Target: a lattice parameter c of 19.21 Å ± 0.05 Å for ZrCdAu6Se6 (R3). Setting varied: share of Se replaced by S. Method: PBEsol in VASP 6.6.1. Runs are available only at 0, 33.3, 50, 83.3 and 100 %.

The first run, at 100 %, gives 18.69 Å.

With the first run at an end of the range and its result too low, the remaining candidates lie on one side. 50 % is run next and gives 19.06 Å.

A straight line through the last two runs reaches the target at about 30 %. The nearest available setting, 33.3 %, gives 19.31 Å.

No setting meets the target. The neighbours 33.3 % and 50 % bracket 19.21 Å without either falling within the tolerance. 33.3 % comes closest, at 19.31 Å, and linear interpolation places the target near 40 %.